For CoCu (C2/m), the net spin moment per atom depends on the thickness of a film with (100) faces. The search seeks a net spin moment per atom of 0.820 μB, within 0.004 μB. The calculations use VASP 6.6.1 with PBE. Runs can be made at 4.1, 8.2, 12.3 and 16.5 Å only.

The search starts at 4.1 Å. This gives 0.896 μB. A result that is too high at an extreme setting leaves settings on one side only. The search therefore continued with 12.3 Å. This run gave 0.818 μB. The result lies within the tolerance. No further runs were needed.